For Si3Ge (R3m), the biaxial strain in the (0001) plane is varied until the strain normal to the plane lies within 0.100 % of -0.645 %. The strain normal to the plane at each setting is calculated with r2SCAN+rVV10 in VASP 6.6.1. Runs are available only at -3, -1.5, +1.5 and +3 %.

The search starts at +3 %, where the value is -1.117 %. The current value is too low, and a crystal that is stretched in a plane usually gets thinner across it. This points to +1.5 % as the next setting. It gives -0.584 %. This meets the target of -0.645 % within the allowed deviation. No further runs are needed. The exact target of -0.645 % would lie near +1.67 %, judging by interpolation between runs.